The minimum direct gap of 11 crystals that contain potassium is calculated one candidate at a time, with PBE in Quantum ESPRESSO, until one comes within 0.100 eV of 1.150 eV. Before these calculations, the structures had been relaxed with PBEsol. The table below lists each candidate together with its mean atomic mass, which is already known.

\begin{tabular}{lrr}
\hline
candidate & structure & mean atomic mass (u) \\
\hline
KNbO3 & P4mm & 36.0 \\
K4BeP2 & R-3m & 32.5 \\
K2HgO2 & I4/mmm & 62.2 \\
KLaZr2O6 & P4/mmm & 45.6 \\
K2TaNbO6 & Amm2 & 44.8 \\
KMgAs & P6\_3mc & 46.1 \\
KLiBi2O6 & R3 & 56.0 \\
K2TiCl6 & Fm-3m & 37.6 \\
K2Sn2O3 & I2\_13 & 51.9 \\
KMoS2 & P-1 & 49.8 \\
K2GeF6 & P-3m1 & 29.4 \\
\hline
\end{tabular}

Previous results for crystals that contain potassium show mean atomic mass and minimum direct gap varying in opposite directions in most cases, those with a higher mean atomic mass having a smaller minimum direct gap. This was used to direct the search. Starting with KNbO3, the calculated value is 2.483 eV. The result lies above the target, so K2TaNbO6, whose mean atomic mass is higher at 44.8 u, is calculated next. It yields 2.268 eV. To lower the result, a candidate with a higher mean atomic mass is selected: K2Sn2O3 (51.9 u), giving 1.183 eV. This crystal is therefore the one sought.